For NbW3Te3Se5 (Cm), the biaxial strain in the (100) plane giving a mean nearest-neighbour distance of 2.5995 Å (within 0.0008 Å) is determined by PBE+D3(BJ) calculations in VASP. Only the settings 0, +1, +2 and +3 % are accessible to the calculations.

At 0 %, the first run yields 2.5901 Å. As the value is too low and stretching a crystal usually moves its atoms apart, the next run uses +1 %. The result is 2.5949 Å. A straight line through the two latest results meets the target near +2.0 %, so +2 % is run next. It gives 2.6000 Å. This lies within the tolerance, and the search is complete.